## Screening single layers that contain sulfur by electron affinity

Which of 8 single layers that contain sulfur has an electron affinity of 5.2 eV, within 0.1 eV? You calculate the electron affinity for one candidate at a time with LAK in VASP. The structures come from an earlier relaxation with PBE, not with the method used here. The table below lists the band gap of each candidate, taken from earlier calculations.

```
candidate    band gap (eV)
HfSnS4               1.025
TiSnS4               0.651
ZrSnS4               0.928
Ge2SeS               1.694
TiSn2S6              1.150
Hf4Te3Se2S3          0.316
Sn2Se3S              1.298
InS                  2.384
```

Past results for single layers that contain sulfur guide the search. In these crystals a larger band gap mostly means a smaller electron affinity. For ZrSnS4, the first candidate, you obtain 6.2 eV. Too high, so you choose Sn2Se3S, whose band gap is larger at 1.298 eV. The calculation gives 5.2 eV. That matches the target of 5.2 eV, and the search ends after two runs.